Finding the biaxial strain in the (10-10) plane that gave Ge3C (P3m1) a set mean nearest-neighbour distance

Task: find the biaxial strain in the (10-10) plane at which the mean nearest-neighbour distance of Ge3C (P3m1) reached 2.129 Å, within 0.003 Å. Calculations were run with PBEsol in VASP 6.6.1. Only the settings -1.2, 0, +1.2 and +2.4 % were available for runs.

A first calculation at 0 % gave 2.137 Å. The value so far was too high. Since stretching a crystal usually moves its atoms apart, the next run used −1.2 %, on the side this pointed to, and gave 2.124 Å. No setting met the target of 2.129 Å. The neighbouring settings −1.2 % and 0 % bracketed it, but neither result was within the tolerance. The closest was −1.2 %, with 2.124 Å. A straight line between the two results reached the target at about −0.7 %.